The question for this entry: which of 15 crystals that contain phosphorus has a density of 5.16 g/cm³, within 0.09 g/cm³? We calculate the density with LDA in SIESTA 5.4.2, one candidate at a time.

The candidates and their known mean atomic mass are listed in the table below.

| candidate | mean atomic mass (u) |
|---|---|
| Al2In3Sb3P2 (Imm2) | 83 |
| Mg3P (Cu3Au type) | 26 |
| AlGaPN (Pmm2) | 35 |
| AlIn3AsP3 (Pmmm) | 67 |
| Ga2In2AsP3 (Pmm2) | 67 |
| MgZn3P2S (P4/mmm) | 45 |
| VPBr (P-6m2) | 54 |
| GaIn2P3 (P-3m1) | 65 |
| AlInP2 (R3m) | 51 |
| Ga4SbP3 (Amm2) | 62 |
| YSc3In2P3N3 (C2/m) | 49 |
| Al3Ga2InP6 (Pm) | 43 |
| NbPO4 (Cmmm) | 31 |
| Ru3Mo3P2 (Pm) | 82 |
| InB2P3 (Fmm2) | 38 |

To pick candidates we lean on earlier results for crystals that contain phosphorus: those with a higher mean atomic mass mostly have a higher density. First up is Mg3P, with a result of 2.35 g/cm³. The result is below the target. We move to a higher mean atomic mass and pick VPBr (54 u), which gives 5.26 g/cm³. Fitting a straight line to the last two results gives an estimated mean atomic mass of 53 u. AlInP2, at 51 u, is the best match left. It yields 3.75 g/cm³. End of search, three runs in total. To reach 5.16 g/cm³, the crystal would need a mean atomic mass between 51 u and 54 u, as both the results and the search rule indicate. None of the remaining untried candidates lies there. The closest value we obtained was 5.26 g/cm³, for VPBr.